# Tuning the formation energy of Ge3SnO8 (C2/m) by varying the share of Ge replaced by Si

The task is to find the share of Ge replaced by Si at which Ge3SnO8 (C2/m) has a formation energy of −1.9583 eV/atom, within 0.0500 eV/atom. For this, calculations are made with r2SCAN in VASP 6.6.1. Runs are restricted to a fixed set of settings, namely 0, 33.3, 66.7 and 100 %.

To begin with, a calculation is made at 100 %. It gives −2.5616 eV/atom.

The first run was made at an end of the range, and the value obtained was too low. Only the settings on one side therefore remain, so 33.3 % is tried next. It gives −2.0707 eV/atom.

The target has not yet been reached, although the last step went the right way. A run further on, at 0 %, gives −1.8408 eV/atom.

No available setting gives a result within the tolerance. The target, −1.9583 eV/atom, falls between the results of 0 % and 33.3 %, which are adjacent settings. Of these, 33.3 % comes closest, with −2.0707 eV/atom. If a straight line is drawn between the two results, it meets the target at roughly 17 %.

For reference, every run made so far is given below, in order.

<table>
<tr><th>share replaced (%)</th><th>formation energy (eV/atom)</th></tr>
<tr><td>100</td><td>−2.5616</td></tr>
<tr><td>33.3</td><td>−2.0707</td></tr>
<tr><td>0</td><td>−1.8408</td></tr>
</table>